**The ionisation energy of films with (100) faces: a search for a set value**

Which of 9 films with (100) faces has an ionisation energy of 6.8 eV, within 0.1 eV? We calculate the ionisation energy for one candidate at a time, with PBEsol in the unnamed code.

Earlier calculations give the mean nearest-neighbour distance of each candidate. The table below lists them.

| candidate | crystal structure | film | mean nearest-neighbour distance (Å) |
|---|---|---|---|
| Ag2S3(100) | Fdd2 | 12.0 Å | 2.214 |
| SnSiO4(100) | P-42_1m | 8.9 Å | 1.793 |
| LaTaO4(100) | I-4m2 | 4.0 Å | 1.967 |
| Al5As2P3(100) | Imm2 | 5.9 Å | 2.363 |
| SiO2(100) | P4_32_12 | 7.5 Å | 1.622 |
| CsAg3S2(100) | C2/m | 14.6 Å | 2.609 |
| ScHfTaO6(100) | P4_2nm | 7.2 Å | 1.950 |
| Ag2GeTeS2(100) | Imm2 | 4.1 Å | 2.307 |
| Sr2TaGaO6(100) | I4/m | 8.3 Å | 2.019 |

We choose the next candidate with a rule from earlier results. For films with (100) faces, the ionisation energy is mostly lower when the mean nearest-neighbour distance is larger. Our first choice is Ag2GeTeS2(100). The calculated ionisation energy is 5.2 eV. The result is too low. A crystal with a smaller mean nearest-neighbour distance should help. We choose LaTaO4(100), at 1.967 Å, and get 6.6 eV. Linear estimate puts the mean nearest-neighbour distance at about 1.918 Å, so ScHfTaO6(100) (1.950 Å) is next. It gives 7.6 eV. The search is over, and it found nothing. By the results and the search rule, the mean nearest-neighbour distance of the wanted crystal should be between 1.950 Å and 1.967 Å. No untried candidate has a value there. The best result was that of LaTaO4(100), which gave 6.6 eV.